We seek the biaxial strain in the (11-20) plane at which the density of AlGaIn2N4 (P3m1) comes to 5.95 g/cm³, within 0.01 g/cm³. Each run is a calculation with PET-OMAD-S in UPET 0.3.1. Calculations can be run only at the settings 0, +0.5, +1 and +1.5 %.

We begin at 0 %. The result is 6.02 g/cm³.

At this stage the value is too high. Because stretching a crystal usually lowers its density, the search moves to +0.5 %. The result is 5.99 g/cm³.

A straight line through the last two runs reaches the target at about +1.17 %. The nearest available setting is +1 %, and it gives 5.95 g/cm³.

The tolerance is satisfied. The search therefore ends.